The task is to find the strain along [001] under uniaxial stress at which PtIrWMo (Pmm2) has a density of 18.576 g/cm³. A deviation of 0.020 g/cm³ is allowed. Each run uses r2SCAN in VASP 6.6.1. The runs are limited to -2, -1, 0, +1 and +2 %.

We start at 0 %. The result is 18.429 g/cm³. The result so far is too low. We know that stretching a crystal usually lowers its density. So the next run uses -1 %. It gives 18.527 g/cm³. The last change helped, but not enough. We go on to -2 %, which gives 18.626 g/cm³. Here the target of 18.576 g/cm³ lies between two neighbouring settings, -2 % and -1 %. Neither of their results is within the tolerance. Of the two, -1 % comes closest, at 18.527 g/cm³. Interpolating linearly, the target would be met at about -1.5 %.